At which strain along the line at right angles to a shortest lattice vector under uniaxial stress does the band gap of As (single layer) come to 0.77 eV, within 0.01 eV? Calculations with HSE06, carried out in VASP, are used to answer this. All calculations use crystal structures that had previously been relaxed with PBEsol. Only the settings 0, +1, +2 and +3 % are available for the runs.

The search begins at 0 %, where the result is 0.68 eV.

The first run, at the extreme setting, gave a value that was too low, which leaves only one direction open. The run at +1 % comes next and yields 0.77 eV.

This result is acceptable within the tolerance, which ends the search.